## On the choice of share of Se replaced by S that gives SbSeI (Pnma) a desired volume per atom

The question here is at which share of Se replaced by S the volume per atom of SbSeI (Pnma) reaches 29.970 Å³, within 0.090 Å³, and calculations with PBE+D3(BJ) in VASP are used to answer it. Only the settings 0, 25, 50, 75 and 100 % are open to calculation, which means that the value in question has to be located within this fixed set.

We begin at 100 %, where the calculation gives 28.803 Å³. The search began at an end of the available settings, where the result proved too low. With every remaining option on the opposite side, the natural next step was 50 %, and it produced 29.813 Å³. Moving on in the same direction, as the last step did not go far enough, we reach 25 %, where the calculation gives 30.258 Å³. Although the results for 25 % and 50 %, which are neighbours among the available settings, bracket 29.970 Å³, neither falls within the tolerance, and the search closes without success. The closer result belongs to 50 %, at 29.813 Å³, and a linear interpolation places the target at roughly 41 %.

The runs described above are collected in the following table in the order in which they were carried out.

| share replaced (%) | volume per atom (Å³) |
|---|---|
| 100 | 28.803 |
| 50 | 29.813 |
| 25 | 30.258 |